# Finding the shear strain between [1-100] and [11-20] that gives Cu3TeS3Cl (R3m) a set band gap

The shear strain between [1-100] and [11-20] is sought at which the band gap of Cu3TeS3Cl (R3m) comes to 1.732 eV (tolerance 0.006 eV). Method: HSE06 in VASP. Structures: relaxed with PBEsol before these calculations. The available settings are 0, +1.5, +3 and +4.5 %, and no others.

Start at 0 %, which gives 1.767 eV.

With the extreme setting the value is too high, which leaves settings on one side only. +1.5 % comes next and gives 1.731 eV.

The target of 1.732 eV is met within the tolerance, and the search stops here.